# A target minimum direct gap among crystals that contain zinc

Which of these 11 crystals that contain zinc reaches a minimum direct gap of 1.02 eV? A miss of up to 0.10 eV is allowed. We compute the minimum direct gap of one candidate after another, using HSE06@PBE in GPAW. The geometries come from an earlier relaxation with PBE. The table below gives the known mean atomic mass of each candidate.

| candidate | mean atomic mass (u) |
|---|---|
| ZnCdC2S6 (R-3) | 39.42 |
| ZnCd3S4 (Cm) | 66.36 |
| Mg2Zn3SnSe3S3 (P31m) | 58.05 |
| Y2ZrZnO6 (P2_1/c) | 43.04 |
| Mg4ZnS5 (I4/m) | 32.29 |
| MgZnCl4 (I4_1/amd) | 38.58 |
| ZnSnO2 (Pm) | 54.02 |
| ZrZn4Si2GeN8 (P1) | 37.10 |
| Zn3HgSe2S2 (P3m1) | 77.35 |
| ZnCd2SnO4 (Pmm2) | 59.11 |
| ZnCl2 (rutile) | 45.43 |

We use a rule from earlier results for crystals that contain zinc. A higher mean atomic mass usually comes with a smaller minimum direct gap. This guides the choice.

First up is ZnCl2, with a result of 4.35 eV.

The result is above the target. We move to ZnCd3S4, with a higher mean atomic mass of 66.36 u. Its result is 2.14 eV.

A straight line through the last two results puts the target at a mean atomic mass of about 76.97 u. Of the candidates left, Zn3HgSe2S2 comes nearest, at 77.35 u, and it gave 0.96 eV.

The search ends here. This crystal is the one.